**Finding the thickness of a film with (111) faces at which SrF2 (fluorite) reaches a given band gap**

At what thickness of a film with (111) faces does the band gap of SrF2 (fluorite) reach 6.491 eV, to within 0.005 eV? We answer this with calculations using PBEsol in GPAW. In this exercise the calculations can be carried out only at the settings 6.6, 10, 13.3 and 16.6 Å, so the answer must be chosen from among these values.

A first calculation at 16.6 Å yields 6.509 eV.

With the first setting taken from one end of the range, the value it gives is too high, and so the search can only continue in one direction. Moving on to 13.3 Å, we obtain 6.493 eV.

The result is within the tolerance of the target, so we stop here, having made two runs.